We have 13 films with (010) faces to choose from. We want one with an electron affinity of 1.0 eV, give or take 0.1 eV. Each candidate is calculated in turn with revTPSS in VASP. We did not relax the structures with the same method. That step was done with r2SCAN.

Earlier calculations give the band gap of each candidate. Here they are.

| candidate | crystal structure | film | band gap (eV) |
|---|---|---|---|
| PbTe(010) | NiAs type | 11.6 Å | 0.5 |
| In3Sb2As(010) | Imm2 | 6.8 Å | 0.3 |
| V2O5(010) | Pmmn | 17.5 Å | 1.1 |
| Sr2PdO3(010) | Immm | 8.0 Å | 0.2 |
| KClO3(010) | P2_1/m | 5.6 Å | 5.9 |
| Sc3AlInN5(010) | Imm2 | 4.5 Å | 1.2 |
| Mg3SnPb2Se6(010) | C2/m | 18.5 Å | 0.5 |
| ScTaO4(010) | P-1 | 15.3 Å | 2.5 |
| PbF2(010) | Pnma | 7.7 Å | 4.6 |
| Y2Si2O7(010) | P2_1/c | 16.2 Å | 4.5 |
| Cd3Se2S(010) | Cmc2_1 | 11.0 Å | 1.4 |
| Al4GaSb5(010) | Imm2 | 10.9 Å | 0.6 |
| Al2GaAs2P(010) | Imm2 | 17.8 Å | 1.0 |

Among films with (010) faces, a larger band gap mostly goes with a smaller electron affinity, according to earlier results. That helps us pick the next candidate. First candidate: Al4GaSb5(010). Its electron affinity is 4.2 eV. This is too high, so we go to a crystal with a larger band gap. That is PbF2(010), with 4.6 eV. Its result is 2.0 eV. Too high. The next candidate should have a larger band gap. We choose KClO3(010), whose band gap is 5.9 eV, and get 1.0 eV. So the search ends here, after three runs. This is the crystal we wanted.